### Searching crystals that contain gallium for a given minimum direct gap

This part of the data set asks which of 16 crystals that contain gallium has a minimum direct gap of 0.78 eV, within 0.10 eV. The minimum direct gap is calculated for one candidate at a time with r2SCAN+D4 in VASP. All crystal structures in this set come from an earlier relaxation with r2SCAN. Each candidate's mean atomic mass was available from the start and is listed below.

```
candidate          mean atomic mass (u)
Al5GaN6 (P31m)                       24
Ga3Sb2As (I-4m2)                     88
AlGa2P3 (C2)                         43
Al4Ga3InN8 (Cm)                      34
GaInS3 (P6_3/mmc)                    56
Ga2In3As5 (C2)                       86
Al4GaB3As8 (Cm)                      51
AlGa3Sb4 (Amm2)                      90
Al4GaB3P8 (Cm)                       29
GaB2SbP2 (P3m1)                      46
Al3Ga2P5 (R3m)                       38
Ga4AsP3 (P3m1)                       56
GaInP2 (P3m1)                        62
GaIn5P6 (P3m1)                       69
GaIn3P4 (R3m)                        67
Ga2O3 (C2/m)                         37
```

Within crystals that contain gallium, previous results show an opposite trend between the two properties: as the mean atomic mass increases, the minimum direct gap mostly decreases. The next candidate is chosen with this in mind. For the first candidate, GaInP2, the calculation gives 1.03 eV. To bring the result down, the search picks a crystal with a higher mean atomic mass: GaIn3P4 (67 u). It gives 0.90 eV. By a linear estimate from the last two results, the target corresponds to a mean atomic mass near 72 u. The closest remaining candidate is GaIn5P6 (69 u), which yields 0.83 eV. This crystal meets the target of 0.78 eV, which ends the search.